The volume per atom of Ge (P6_3/mmc) depends on the biaxial strain in the (0001) plane. The setting at which it reaches 23.545 Å³, within 0.060 Å³, is located here by calculations with PET-OMat-S in UPET. Calculations can be performed only at the following settings: -3, -2, -1 and 0 %.

The first run, at -3 %, gives 22.739 Å³.
At this stage the result is too low. It is known that stretching a crystal usually gives it more volume, and the search therefore moves to -2 %, where the value is 23.137 Å³.
A linear estimate from the last two results places the target near -1.0 %. The run is therefore made at -1 %, the closest setting available, and yields 23.542 Å³.
The deviation from the target is within the tolerance, and the search ends here.